This study searches for the pressure that brings the minimum direct gap of GaInN2 (P6_3mc) to 0.790 eV, to within 0.009 eV, using rSCAN calculations in VASP 6.6.1. The calculations start from structures that had previously been relaxed with PBEsol. Only the settings 0, 2, 4, 6 and 8 GPa were available for the runs.

The search begins at 2 GPa, with a result of 0.662 eV. The value is below the target. Since one run alone does not indicate the direction, a second calculation follows at 0 GPa, yielding 0.619 eV. From the last two runs, a linear estimate puts the target at about 8.0 GPa. The closest setting available is 8 GPa, and there the result is 0.792 eV. The result lies within the tolerance, and the search is complete after three runs.